# Finding the strain along [110] under uniaxial stress that gives InCdTeSe (P4/mmm) the wanted Fermi velocity

Let's find which strain along [110] under uniaxial stress brings the Fermi velocity of InCdTeSe (P4/mmm) to 10.84 ×10⁵ m/s, within 0.03 ×10⁵ m/s. The calculations use PBE+rVV10L in VASP 6.6.1. Just so it's clear, the relaxation of the structures was done earlier, with PBEsol. We can only run the calculation at a fixed set of settings, namely 0, +1.5, +3 and +4.5 %.

Our first setting is 0 %, and it gives 11.50 ×10⁵ m/s. So the opening run was at the edge of the range, and it gave too high a value. There is no room to go further out, which means every remaining candidate is on one side. We take +3 % next and get 11.21 ×10⁵ m/s. We're closer but still short of the target, so we go on to +4.5 %. That gives 10.84 ×10⁵ m/s. This result is within the tolerance, which ends the search.